For SnAs (rock salt), I searched for the thickness of a film with (110) faces that sets its surface energy to 0.63 J/m², within 0.01 J/m², using PBEsol in VASP. The settings available to me were limited to 4, 8.1, 12.1 and 16.2 Å.

My first run, at 12.1 Å, gives 0.61 J/m². That is too low, and one run does not tell me which way to go, so I tried 4 Å next. It gives 0.48 J/m². Wrong direction. On the other side, at 16.2 Å, the result is 0.63 J/m². This falls within the tolerance, and I stopped there.